For 10 crystals of space group Imma that contain sulfur, the formation energy is computed one by one with PBEsol using Quantum ESPRESSO, until a value of -0.736 eV/atom within 0.040 eV/atom is found. For each candidate, the mean atomic mass is available in advance, as shown below.

```
candidate  mean atomic mass (u)
BaZrPb2S7                 78.85
YAlS3                     42.41
CaMgS2                    32.13
PbSnS2                    97.51
MgZnGeS4                  41.51
HfSnS4                    70.91
K2Li2TeS                  41.96
PtSnS4                    73.67
Ca3GeS                    44.98
Li2HSCl                   16.48
```

Earlier results for crystals of space group Imma that contain sulfur show that a higher mean atomic mass mostly goes with a higher formation energy. This is used to guide the choice of candidates.

1. The search is begun with Ca3GeS, for which -1.133 eV/atom is obtained.
2. The value falls short of the target. Next, HfSnS4 is chosen for its higher mean atomic mass (70.91 u), and -0.962 eV/atom is obtained.
3. Since the result is too low, a higher mean atomic mass is required. The candidate BaZrPb2S7 (78.85 u) gives -0.715 eV/atom.

This crystal is accordingly taken as the one that was looked for, and no further crystals are examined.